Among 10 crystals that contain gallium, which has an effective electron mass of 0.339 mₑ, within 0.010 mₑ? We calculate the effective electron mass for one candidate after another with PBEsol in ABINIT. Earlier calculations give the following values of minimum direct gap for the candidates.

```json
[
  {"candidate": "LuGaO3 (R3c)", "minimum direct gap (eV)": 3.6},
  {"candidate": "Sc2GaInO6 (P-3m1)", "minimum direct gap (eV)": 2.2},
  {"candidate": "GaInP2 (Pmn2_1)", "minimum direct gap (eV)": 1.0},
  {"candidate": "LuGaO3 (C2/m)", "minimum direct gap (eV)": 3.2},
  {"candidate": "AlGaInAs3 (Cm)", "minimum direct gap (eV)": 0.5},
  {"candidate": "Sc3GaN4 (Pm)", "minimum direct gap (eV)": 1.4},
  {"candidate": "Ga5As2P3 (R3m)", "minimum direct gap (eV)": 1.0},
  {"candidate": "Al2Ga3InP6 (P-4m2)", "minimum direct gap (eV)": 1.3},
  {"candidate": "Lu2GaInO6 (R3)", "minimum direct gap (eV)": 2.6},
  {"candidate": "Mg2Ga3InO8 (R-3m)", "minimum direct gap (eV)": 2.7}
]
```

In earlier results for crystals that contain gallium, crystals with a larger minimum direct gap mostly have a larger effective electron mass. This rule, which applies to crystals that contain gallium, directs the search. A first calculation, for AlGaInAs3, yields an effective electron mass of 0.038 mₑ. The result falls short of the target. We therefore choose Lu2GaInO6, whose minimum direct gap is larger (2.6 eV), and obtain 0.299 mₑ. The line through the two most recent results reaches the target near a minimum direct gap of 2.9 eV. We take Mg2Ga3InO8 (2.7 eV) and obtain 0.274 mₑ. The result for Mg2Ga3InO8 moved away from the target, against the rule of thumb. The minimum direct gap is therefore not the only factor. The search continues. With the result below the target, LuGaO3 (C2/m) is chosen for its larger minimum direct gap of 3.2 eV. It gives 0.333 mₑ. The result meets the target of 0.339 mₑ, so this is the crystal that was looked for.